A target density of 8.97 g/cm³, with a tolerance of 0.02 g/cm³, is set for ZrHfTiN3 (Imm2). The required biaxial strain in the (001) plane is located by calculations with PBE in VASP. Calculations can be carried out at -3, -2, -1 and 0 % and at no other settings.

The first run, at 0 %, gives 8.86 g/cm³. Because stretching a crystal usually lowers its density, and the value so far is too low, the search was moved to -2 %. A value of 9.09 g/cm³ was found. By linear estimate, the target should be reached at about -1.0 %. The next run is therefore made at -1 %, which gives 8.98 g/cm³. This lies within the tolerance of the target, and the search is stopped here.